Among 12 crystals of two elements, we searched for one with a transverse speed of sound of 1.6 km/s, within 0.1 km/s, calculating one candidate at a time with VASP at the optB86b-vdW level. For each candidate, the table below gives the volume per atom obtained in earlier calculations.

```
candidate	volume per atom (Å³)
AlN (zinc blende)	10.57
ScIr3 (Cu3Au type)	15.12
Rh2As (antifluorite)	15.50
InN (zinc blende)	15.82
ScGa3 (Cu3Au type)	17.02
CdSe (zinc blende)	29.07
PbS (rock salt)	26.37
ThSn3 (Cu3Au type)	26.43
ScSi3 (Cu3Au type)	15.55
GaN (zinc blende)	11.55
YP (rock salt)	22.43
YN (rock salt)	14.52
```

Earlier results for crystals of two elements show that those with a larger volume per atom mostly have a lower transverse speed of sound. This guides the choice among the candidates. Calculated first, ScIr3 has a transverse speed of sound of 2.7 km/s. With the result above the target, we turned to YP, whose volume per atom of 22.43 Å³ is larger, and found 3.7 km/s. The value for YP departs further from the target, against the expected trend, so the volume per atom is evidently not the only factor. As the result is too high, CdSe was taken next because of its larger volume per atom, 29.07 Å³, and it gives 1.6 km/s. With this result, the search has found the crystal it was looking for, after three runs.